**Among films that contain silver: a crystal with a specified ionisation energy**

One candidate at a time, the ionisation energy of 16 films that contain silver is calculated with PBEsol in the unnamed plane-wave code until one comes to 5.620 eV within 0.050 eV.

Below is the band gap of each candidate, taken from earlier calculations.

```
candidate          crystal structure    film  band gap (eV)
InAgS2(010)                   Pna2_1   4.1 Å          1.945
BeAg2SnS4(100)                   I-4   8.4 Å          1.203
Al2CuAgTe4(100)                I-42m  12.1 Å          0.401
InAg2BS4(100)                    I-4   5.5 Å          0.799
TlAgSe(010)                     Pnma   9.2 Å          1.112
Ag3AsS4(100)                  Pmn2_1  15.5 Å          0.809
Ag2SiSe3(100)                 Cmc2_1  18.0 Å          0.920
AlAgHg2S4(100)                 I-42m   8.6 Å          1.532
MgAg2GeTe4(100)                I-42m  15.8 Å          0.396
LiTa2AgTe6(010)                 C2/m   3.7 Å          0.510
AlGaAg2As2I2(100)                 C2   9.2 Å          0.596
Ag2SnSeS2(100)                Cmc2_1  18.3 Å          0.523
ZnGaAgSe3(010)                    Cm   8.0 Å          1.516
CaAgSb(010)                     Pnma   9.1 Å          0.374
Ag2SiTe3(010)                 Cmc2_1   3.8 Å          1.162
AgCl(110)                  rock salt   3.9 Å          1.726
```

Earlier results suggest that, within films that contain silver, the ionisation energy is mostly higher where the band gap is larger. This informs the next choice.

The search starts with InAg2BS4(100), which gives 5.382 eV.

The last result is too low, so a crystal with a larger band gap comes next: Ag2SiSe3(100), at 0.920 eV. It gives 5.287 eV.

The rule of thumb fails for Ag2SiSe3(100), whose result lies further from the target. The band gap is not the only factor. The search goes on. As the value is below the target, BeAg2SnS4(100) is chosen next for its larger band gap of 1.203 eV. It yields 5.175 eV.

Contrary to the rule of thumb, the result for BeAg2SnS4(100) moves away from the target, so the band gap is only a rough guide. The search continues. As the value is below the target, AlAgHg2S4(100) is chosen next for its larger band gap of 1.532 eV. It yields 6.260 eV.

As the value is above the target, ZnGaAgSe3(010) is chosen next for its smaller band gap of 1.516 eV. It yields 5.599 eV.

This crystal is the one sought, and the search ends.